The target is a Young's modulus of 88.9 GPa, with a tolerance of 10.0 GPa, and the candidates are 16 crystals that contain titanium. Their Young's modulus is calculated one by one with PET-OMat-S in UPET. For each candidate, the formation energy is already known from earlier calculations. These values are listed below.

```
candidate    structure  formation energy (eV/atom)
TiNbN2           P-6m2                     −1.3445
TiNb2N3         I4/mmm                     −1.2094
ZrTi2NbN4       P4/mmm                     −1.5364
TiCrSiC            R3m                     −0.4082
Li2ScTiRh4        R-3m                     −0.6091
HfTiNbN3         P-3m1                     −1.5110
TiNbInC          P-6m2                     −0.5933
Ti3Ru2Mo        P4/mmm                     −0.5242
Ti2Al3AgRu4       P4mm                     −0.6002
Ti2Ta3C5          C2/m                     −0.7980
Zr2TiMoSi8          P2                     −0.5111
ZrTiAs2           P3m1                     −1.0216
Ti3Ni3SiGe2      P-62m                     −0.6900
TiNb5Co8Ag2       P2/m                     −0.0389
Ti4Pt3RuSi8         Pm                     −0.5054
Ti8CN7            Cmmm                     −1.6801
```

Among crystals that contain titanium, earlier results show that those with a higher formation energy mostly have a lower Young's modulus. This trend guided the choice of candidates.

The first calculation is made for Ti8CN7 and gives 410.0 GPa. The value exceeds the target, and the search therefore moves to a higher formation energy. For TiCrSiC, with a formation energy of −0.4082 eV/atom, the result is 88.0 GPa. Since this lies within the tolerance, the crystal in question is the one sought, and the search stops after two runs.